# Screening crystals that contain sodium for a target band gap

Problem: find a crystal among 11 crystals that contain sodium with a band gap of 0.99 eV, within 0.10 eV. Method: calculate the band gap with PW91 in FLEUR MaX-R8.1, candidate by candidate. The geometry of each crystal was taken from a previous relaxation with r2SCAN. The following table gives the known mean atomic mass for each candidate.

| candidate | structure | mean atomic mass (u) |
|---|---|---|
| NaLaZr2O6 | Fm-3m | 44 |
| NaLaHf2O6 | Fm-3m | 61 |
| NaH | rock salt | 12 |
| Na2Co4CuAgO8 | P-1 | 36 |
| NaCo2AgO4 | C2/m | 39 |
| Na3LiH4 | Pm-3m | 10 |
| NaNbN2 | R-3m | 36 |
| NaCoO2 | R-3m | 28 |
| NaCu4Se3 | P4/mmm | 64 |
| NaMnBi | P4/nmm | 96 |
| NaLaTi2O6 | Fm-3m | 35 |

The choice is guided by earlier results for crystals that contain sodium, in which a higher mean atomic mass mostly comes with a smaller band gap.

1. First, NaCo2AgO4 is calculated. The result is 0.56 eV.
2. Too low. A lower mean atomic mass should help, so the next candidate is NaCoO2, with a mean atomic mass of 28 u. It gives 1.01 eV.

Since this result lies within the tolerance, this crystal is the one sought.